# Search over pressure for a specified minimum direct gap of BaSn2PbO6 (Pmm2)

The question is at which pressure the minimum direct gap of BaSn2PbO6 (Pmm2) reaches 1.897 eV, within 0.060 eV. Calculations with TPSS in VASP 6.6.1 are used to answer it. Calculations could be carried out only at the following settings: 0, 4, 8 and 16 GPa.

At 16 GPa, the result was 3.094 eV. Because the first run was made at the extreme setting and its result was too high, the search can proceed in one direction only. The run at 8 GPa followed and gave 2.525 eV. According to a linear estimate based on the last two runs, the target lies at about -0.8 GPa. The nearest possible setting is 0 GPa, and it gave 1.862 eV. The result agrees with the target of 1.897 eV within the tolerance, so no further runs are needed. The search took three runs.